Out of 15 crystals of three elements, we want the one with a mean nearest-neighbour distance of 2.650 Å, within 0.040 Å. Candidates are calculated in turn with PET-OMAD-S, using UPET 0.3.1.

We already have the mean atomic mass of each candidate, shown below.

| candidate | mean atomic mass (u) |
|---|---|
| Hf3CN2 (P6_322) | 96 |
| SrCd3O4 (Pm-3m) | 61 |
| TiB12C2 (R-3m) | 13 |
| MgSn2Br6 (P-31m) | 82 |
| CdCuS2 (C2/m) | 60 |
| PdPtAs4 (P2_1/c) | 100 |
| Na2SiO3 (Cmc2_1) | 20 |
| Na2AuAs (Cmcm) | 79 |
| Cd5TeSe4 (Imm2) | 101 |
| In2H2C (I-4m2) | 49 |
| TaNb2P3 (Cc) | 77 |
| Nb4AlTe8 (F-43m) | 109 |
| Hf3Ti2Ga3 (P6_3/mcm) | 105 |
| Na2Cd3S4 (P-43m) | 57 |
| Ga3In5O12 (P1) | 49 |

Earlier results for crystals of three elements show that those with a higher mean atomic mass mostly have a larger mean nearest-neighbour distance. We use this to choose the next candidate. For TiB12C2, the first candidate, the mean nearest-neighbour distance is 1.674 Å. The result falls short, so we pick Hf3CN2, whose mean atomic mass is higher at 96 u. We get 2.270 Å. Too low. We move to a higher mean atomic mass and take Nb4AlTe8, with 109 u, which gives 2.682 Å. This is the crystal we were after, found after three runs.